The question was at which strain along [100] under uniaxial stress the minimum direct gap of WMo3O12 (Pm) comes to 3.53 eV, within 0.06 eV. I answered it by calculations with HSE06@PBE in GPAW. The crystal structures had been relaxed beforehand with rev-vdW-DF2. Runs are possible only at the following settings: -2.4, -1.2, 0, +1.2 and +2.4 %.

I began at 0 %, which gave 3.86 eV. This value is too high. As one run does not show which way to go, I tried +1.2 % next, which gave 4.13 eV. The last two runs, joined by a straight line, suggest about −1.5 %. At −1.2 %, the nearest setting available, the result was 3.55 eV. With this result the target is met within the tolerance, after three runs.